Using HSE06@PBE in GPAW, we calculate the minimum direct gap of 11 crystals that contain sulfur one at a time until we find one that reaches 1.2 eV within 0.1 eV. The geometries entering these calculations come from a prior relaxation with PBE+D3(BJ). For each candidate the mean atomic mass is already known, as the following table shows.

| candidate | structure | mean atomic mass (u) |
|---|---|---|
| PtSnSeS3 | Pm | 81.5 |
| PtSn2S6 | P-3m1 | 69.4 |
| InSbS3 | R3m | 66.6 |
| Bi4SeS5 | Pm | 107.5 |
| Mo2TeS3 | Pmn2_1 | 69.3 |
| Sn3Se2S4 | C2/m | 71.4 |
| WMoS4 | C2/m | 68.0 |
| Hf2Se3S | C2/m | 104.3 |
| HfS3 | P2_1/m | 68.7 |
| Al8Te3Se3S2 | Pm | 56.2 |
| As2S3 | P-1 | 49.2 |

Within crystals that contain sulfur, earlier results show that a smaller minimum direct gap is mostly found together with a higher mean atomic mass, and we let this guide the choice.

Our first choice is PtSnSeS3, for which we obtain 1.4 eV. This is too high, so a crystal with a higher mean atomic mass is chosen next: Hf2Se3S, with a mean atomic mass of 104.3 u. It gives 1.2 eV. Since this is within the tolerance of the target, this crystal is the one we were looking for.